Biaxial strain in the (001) plane as a control on the volume per atom of Hg2TeS (P-4m2)

The task is to find the biaxial strain in the (001) plane at which Hg2TeS (P-4m2) has a volume per atom of 31.86 Å³, to within 0.02 Å³. The calculations use PBE in VASP 6.6.1. The choice of settings is limited to -1, -0.5, 0, +0.5 and +1 %.

The first run, at 0 %, gives 31.76 Å³. It is known that stretching a crystal usually gives it more volume. The value so far is too low, so the next run uses +0.5 %, with a result of 31.86 Å³. The result lies within the tolerance, and the target of 31.86 Å³ is met after two runs.